Band gap of ScAl2GaN4 (Pm) as a function of biaxial strain in the (001) plane

This search finds the biaxial strain in the (001) plane that brings the band gap of ScAl2GaN4 (Pm) to 3.10 eV, with a tolerance of 0.01 eV. All runs were done with PBE in ABINIT. For this question, the choice is limited to -1.6, -0.8, 0, +0.8 and +1.6 %, since those are the only settings at which runs are possible.

At +0.8 %, the result is 2.98 eV. The value is below the target. With only one point we cannot tell the direction, so we try −0.8 %, which gives 3.13 eV.

The runs at −0.8 % and +0.8 % fall on either side of the target. The next run, at 0 % between them, yields 3.10 eV. That meets the target within the tolerance, which ends the search after three runs.